Mn2Ag3Pd3 (I4mm): finding the right strain along [001] under uniaxial stress for a target volume per atom

What strain along [001] under uniaxial stress puts the volume per atom of Mn2Ag3Pd3 (I4mm) at 16.137 Å³? Within 0.005 Å³ is good enough. We try settings one by one with SevenNet-l3i5 in SevenNet 0.13.0. Runs are possible at -1.5, -0.75, 0, +0.75 and +1.5 %. That's the full list.

At +0.75 %, the result is 16.187 Å³. That's our starting point. Right now we are too high. Here is the physics: stretching a crystal usually gives it more volume. That points to -0.75 %. The result is 16.136 Å³. Target met. At -0.75 % the result is 16.136 Å³, after two runs in total. If we interpolate between the runs, we'd hit exactly 16.137 Å³ at about -0.721 %.